The pressure at which InB7N8 (Cmm2) attains a given lattice parameter b

At what pressure does the lattice parameter b of InB7N8 (Cmm2) come to 11.391 Å, within 0.070 Å? This is settled by calculations with rev-vdW-DF2 in VASP. Calculations are available only at 0, 2, 4 and 8 GPa.

At 0 GPa, the first run yields 12.809 Å. The value so far is too high. Since pressure usually shortens the lattice parameters, the next setting is 4 GPa, which gives 11.887 Å. Drawn through the last two runs, a straight line meets the target at about 6.2 GPa. The next run is at 8 GPa, the nearest setting, and gives 11.364 Å. This meets the target: at 8 GPa the value is 11.364 Å, after three runs in all.